Among 14 crystals of space group P-3m1, which one comes to a volume per atom of 10.96 Å³, within 0.60 Å³? To find out, MACE-MPA-0+D3(BJ) calculations are run in MACE, one crystal at a time.

For every candidate the mean atomic mass is known in advance. It is given in the table below.

| candidate | mean atomic mass (u) |
|---|---|
| W2SeS3 | 90 |
| Ce2HfO6 | 62 |
| Li2MgO2 | 14 |
| Ce2SnO6 | 55 |
| ZnAl2SnO6 | 33 |
| YSc2N3 | 37 |
| TiSnS4 | 49 |
| Al2GaInO6 | 33 |
| ZrSn2S6 | 58 |
| GeSn3Se8 | 88 |
| Ba3SrNb2O9 | 55 |
| SrCa2Te3 | 92 |
| Mg3Sb2 | 63 |
| LaScO3 | 46 |

For crystals of space group P-3m1, earlier results suggest that mean atomic mass and volume per atom rise together: a higher mean atomic mass usually means a larger volume per atom. This is how the candidates are chosen.

The search begins with LaScO3, whose volume per atom is 13.62 Å³.

Above the target. Next is YSc2N3, with a mean atomic mass of 37 u, which is lower. The calculation gives 12.31 Å³.

Since the value lies above the target, we take ZnAl2SnO6, whose mean atomic mass is lower at 33 u. Its result is 11.16 Å³.

Since this lies within the tolerance, the search ends with this crystal.